Which of 12 crystals of space group Cmmm that contain oxygen has a bulk modulus of 190 GPa, within 4 GPa? We calculate the bulk modulus with PET-OMAD-S in UPET 0.3.1, one candidate at a time. Here are the values of volume per atom for the candidates, known from earlier calculations.

| candidate | volume per atom (Å³) |
|---|---|
| ReWO6 | 14.8 |
| ZrSiO4 | 10.3 |
| V4C3O | 8.8 |
| W2SeO9 | 14.0 |
| Si3SnO8 | 8.9 |
| WSnO4 | 11.9 |
| CrW2O9 | 14.3 |
| RuWO4 | 10.8 |
| TiWO4 | 10.7 |
| VWO4 | 10.3 |
| NbWO4 | 11.3 |
| TaWO4 | 11.3 |

Among crystals of space group Cmmm that contain oxygen, a larger volume per atom usually goes with a lower bulk modulus, according to earlier results. This helps us decide which candidate to try next. We begin with W2SeO9, which gives 163 GPa. That is too low, so next we take a crystal with a smaller volume per atom: WSnO4, whose volume per atom is 11.9 Å³. It gives 188 GPa. This crystal matches the target of 190 GPa, so the search ends after two runs.